### Matching a wanted maximum zone-centre phonon frequency without LO shift within crystals that contain sulfur

Among 10 crystals that contain sulfur, we look for one whose maximum zone-centre phonon frequency without LO shift equals 425.05 cm⁻¹, within 10.00 cm⁻¹, calculating one candidate after another with PBE+D3(BJ) in VASP 6.6.1.

The mean atomic mass of each candidate is already known and appears in the table below.

```
candidate        mean atomic mass (u)
HfPtSe2S2 (Pm)                   99.3
ZrS3 (P2_1/m)                    46.9
InSbS3 (R3m)                     66.6
SiPbCS (R3m)                     69.8
FeS (P4/nmm)                     44.0
ZrSnS4 (P-3m1)                   56.4
In4Te2SeS (Cm)                  103.2
Sb4Te3S3 (C2/m)                  96.6
Sb4Te3Se2S (Cm)                 106.0
WS2 (R3m)                        82.7
```

The choice follows a trend in earlier results for crystals that contain sulfur: where the mean atomic mass is higher, the maximum zone-centre phonon frequency without LO shift is mostly lower.

We start with In4Te2SeS, which gives 263.28 cm⁻¹.

Too low, so we turn to WS2, whose mean atomic mass of 82.7 u is lower. It gives 431.33 cm⁻¹.

This meets the target of 425.05 cm⁻¹, and the search stops after two runs.